Using PBEsol in VASP 6.6.1, I vary the biaxial strain in the (0001) plane until the density of TaN (P-62m) is 13.94 g/cm³ to within 0.03 g/cm³. The settings open to me are 0, +1, +2 and +3 %, and nothing else.

I started at 0 % and got 14.40 g/cm³. So far the result is too high. I know that stretching a crystal usually lowers its density, so the next setting to try was +1 %. It gave 14.18 g/cm³. The linear estimate from the last two runs is about +2.1 %. I used +2 %, the closest setting, and got 13.96 g/cm³. Close enough to 13.94 g/cm³. Search done.